Screening crystals of space group I4/mmm for a given maximum zone-centre phonon frequency without LO shift

Using PBEsol in VASP 6.6.1, calculate the maximum zone-centre phonon frequency without LO shift of 10 crystals of space group I4/mmm one by one until one comes to 377.78 cm⁻¹ within 20.00 cm⁻¹.

Before starting, the mean atomic mass of each crystal is available, as follows.

| candidate | mean atomic mass (u) |
|---|---|
| Ag3Pt | 129.67 |
| Pb3SeO2 | 122.09 |
| MgN2 | 17.44 |
| FeNi2Pd | 69.91 |
| LuNi2Ge2 | 87.52 |
| K2NiO2 | 33.78 |
| Ba2HfO4 | 73.88 |
| Ge | 72.63 |
| Li3Zn | 21.55 |
| Sr4P2O | 61.20 |

For crystals of space group I4/mmm, a higher mean atomic mass has mostly gone with a lower maximum zone-centre phonon frequency without LO shift in earlier results. This guides the choice here. First candidate: FeNi2Pd, maximum zone-centre phonon frequency without LO shift 257.25 cm⁻¹. Going to a lower mean atomic mass because the value is too low: Sr4P2O, mean atomic mass 61.20 u, result 380.28 cm⁻¹. Match found: this is the crystal that was looked for. Search closed.